# The density of states near the Fermi level of Fe3Co2Pt (P4/mmm) as a function of biaxial strain in the (001) plane, with a search for a target value

I look for the biaxial strain in the (001) plane at which the density of states near the Fermi level of Fe3Co2Pt (P4/mmm) comes to 1.092 states/eV per atom, within 0.005 states/eV per atom, using PBEsol in VASP 6.6.1. The available settings are -2.25, -1.5, -0.75 and 0 %, and I have no runs between them.

At 0 %, the first result is 0.987 states/eV per atom.

The first run uses the setting at one end of the range and gives a value that is too low. Only settings on one side remain, so -0.75 % comes next. It gives 1.020 states/eV per atom.

From a straight line through the last two points, the target should lie at about -2.39 %. The closest setting I can use is -2.25 %, and it gives 1.095 states/eV per atom.

With this, the search is done. The result is within the tolerance, and it took three runs.

The table below lists all runs described above, in the order I made them.

| strain (%) | DOS within 0.4 eV of the Fermi level (states/eV per atom) |
|---|---|
| 0 | 0.987 |
| -0.75 | 1.020 |
| -2.25 | 1.095 |